Goal: a strain normal to the plane of 2.074 % for MoTeS (R3m), within 0.200 %, by varying the biaxial strain in the (0001) plane. All runs use PBE+D3(BJ) in VASP 6.6.1. Runs are possible only at -3, -1.5, +1.5 and +3 %.

The first run, at +3 %, gives -1.882 %. With the value too low, the search moves toward +1.5 % because a crystal that is stretched in a plane usually gets thinner across it. That run gives -0.947 %. The linear estimate from the last two runs is about -3.3 %. The next run uses the nearest available setting, -3 %, and gives 1.938 %. The tolerance is met, which completes the search after three runs.